At which biaxial strain in the (11-20) plane does the band gap of La2O3 (P-3m1) reach 3.708 eV, within 0.010 eV? I answer this question with calculations using PBE in CP2K 2026.2. The available data are limited to the settings -4.5, -3, -1.5 and 0 %.

At -4.5 %, the starting point, the result is 3.579 eV. I began at one end of the range of settings, and the result there was too low. All remaining candidates lie on the opposite side, so the second run uses -3 %. It gives 3.701 eV. The result falls within the tolerance, and two runs were enough to reach it.